This section determines the share of Zr replaced by Sn at which Zr3GeO8 (I-42m) attains a formation energy of -1.771 eV/atom, within 0.100 eV/atom, using PBE calculations carried out in the unnamed code. Calculations are available at 0, 33.3, 66.7 and 100 % and at no other settings.

At 0 %, the starting point, the result is -2.965 eV/atom. Too low a value from the first run, made at the end of the available range, leaves only one direction open. The next run therefore uses 33.3 % and gives -2.448 eV/atom. Drawing a straight line through the two latest points, one expects the target at roughly 77 %. At 66.7 %, the nearest setting available, the calculation gives -1.963 eV/atom. The last step went in the right direction but not far enough, so the next run goes further, to 100 %. It gives -1.471 eV/atom. Although the results for the neighbouring settings 66.7 % and 100 % enclose the target of -1.771 eV/atom, both remain outside the tolerance. The best of them is 66.7 %, which gives -1.963 eV/atom. By linear interpolation the target would be reached at about 80 %.